**LiCl (rock salt): the share of Li replaced by Na required for a given band gap**

It was to be found at which share of Li replaced by Na the band gap of LiCl (rock salt) comes to 6.3 eV, within 0.1 eV. For this, calculations were run with PBE in Quantum ESPRESSO. The answer has to be looked for among 0, 25, 50, 75 and 100 %, since runs are possible at these settings only.

A value of 5.2 eV was obtained from the first run, at 75 %. Too low a value was obtained, and one run does not show which way to go. A second run at 100 % gave 5.0 eV. Since the value moved away from the target, a run on the other side at 25 % followed and gave 5.7 eV. Going further in the same direction, a run at 0 % was made, giving 6.3 eV. The search was finished after four runs: at 0 %, 6.3 eV was obtained, which meets the target of 6.3 eV.